Target: an ionisation energy of 4.95 eV, within 0.04 eV. Candidates: 14 films with (11-20) faces that contain germanium. Each is calculated with PBEsol in SIESTA, one at a time. The band gap of each candidate is known from earlier calculations:

| candidate | crystal structure | film | band gap (eV) |
|---|---|---|---|
| Si2GeSn(11-20) | R3m | 8.2 Å, H-capped | 1.21 |
| Si3GeSn2C4(11-20) | R3m | 3.4 Å | 0.73 |
| Si3Ge2Sn(11-20) | P3m1 | 4.0 Å, H-capped | 2.01 |
| SiGeSn2(11-20) | P3m1 | 8.6 Å, H-capped | 0.98 |
| Si2Ge3Sn(11-20) | P3m1 | 6.1 Å, H-capped | 1.51 |
| SiGe3(11-20) | P3m1 | 6.0 Å, H-capped | 2.03 |
| GePb4Te4Se(11-20) | R3m | 8.8 Å | 0.83 |
| Mg2GeSe3(11-20) | P-3m1 | 3.9 Å | 2.21 |
| Si3Ge(11-20) | R3m | 9.7 Å, H-capped | 0.95 |
| Ge3Sn(11-20) | R3m | 6.3 Å, H-capped | 1.14 |
| Ge2Sn(11-20) | P-3m1 | 6.3 Å, H-capped | 1.07 |
| GeSn4Te5(11-20) | R-3m | 4.4 Å | 0.63 |
| Si3Ge2C(11-20) | P3m1 | 3.6 Å | 0.52 |
| ZnGeO3(11-20) | R-3 | 5.0 Å | 2.12 |

For films with (11-20) faces that contain germanium, a larger band gap mostly goes with a higher ionisation energy. The choice of candidate follows this.

A first calculation on Mg2GeSe3(11-20) gives 5.56 eV. This is too high. A crystal with a smaller band gap is next: Si2Ge3Sn(11-20), with 1.51 eV. It gives 4.61 eV. The value is below the target, so we pick a larger band gap. Si3Ge2Sn(11-20) has 2.01 eV and gives 4.94 eV. This meets the target of 4.95 eV. The search ends here.